**Selecting a crystal by density from crystals that contain zirconium**

Of 11 crystals that contain zirconium, one is sought whose density comes to 5.517 g/cm³, within 0.200 g/cm³. Each candidate is calculated in turn with PBE in SIESTA. Known values of the mean atomic mass for all candidates:

| candidate | mean atomic mass (u) |
|---|---|
| ZrW2 (cubic Laves) | 153.0 |
| Zr3Ru2WSi3 (Amm2) | 82.7 |
| ZrNb5N6 (Cmmm) | 53.3 |
| Sr3Zr2HfO9 (P4/mmm) | 51.2 |
| ZrTaCu2 (P4mm) | 99.8 |
| Zr4C3N (Pm-3m) | 51.9 |
| Sr4ZrHf3O12 (P4/m) | 58.5 |
| Sr2ZrSnO6 (Fm-3m) | 48.1 |
| Rb2Zr2Au2PN3 (Fmm2) | 82.0 |
| Zr3HfS8 (Pmm2) | 59.1 |
| Zr3CN2 (Immm) | 52.3 |

For crystals that contain zirconium, earlier results link a higher mean atomic mass to a higher density in most cases. The choice of the next candidate follows this trend. The first candidate is ZrTaCu2, with a density of 10.243 g/cm³. To lower the result, a crystal with a lower mean atomic mass is taken: Sr2ZrSnO6 (48.1 u). Its result is 5.567 g/cm³. Its result meets the target of 5.517 g/cm³ within the tolerance, and the search among the crystals ends.